Finding the biaxial strain in the (001) plane that gives Al5Ag3 (P4/mmm) a chosen volume per atom

To find the biaxial strain in the (001) plane for which the volume per atom of Al5Ag3 (P4/mmm) is 16.644 Å³ (within 0.030 Å³), I ran a series of PET-OMAD-S calculations in UPET 0.3.1. Only 0, +1, +2 and +3 % can be used as settings.

Starting at 0 %, I obtain 16.250 Å³.

The value so far is too low. Since stretching a crystal usually gives it more volume, I moved to +2 %, which gave 16.655 Å³.

The value is within the tolerance, so the search was complete after two runs.

By interpolation between the runs, the value of exactly 16.644 Å³ corresponds to roughly +1.95 %.